The goal is an in-plane stress of −5.0 GPa for HfTa3NbC5 (I4mm), with a tolerance of 1.0 GPa, and the setting we vary is the biaxial strain in the (100) plane. Each run is a PBEsol calculation in VASP. Runs exist for -1.5, -0.75, +0.75 and +1.5 %. Those are the only settings we can pick from.

The first run, at −1.5 %, gives −10.7 GPa. The current value is too low. It is known that more stretching needs more tensile stress. Following that, the next setting is +0.75 %, with a result of 4.9 GPa.

If we draw a straight line through the last two runs, it reaches the target at about −0.68 %. The nearest setting we can use is −0.75 %, and that gives −5.2 GPa. Since this is within the tolerance of the target value, there is no need for another run.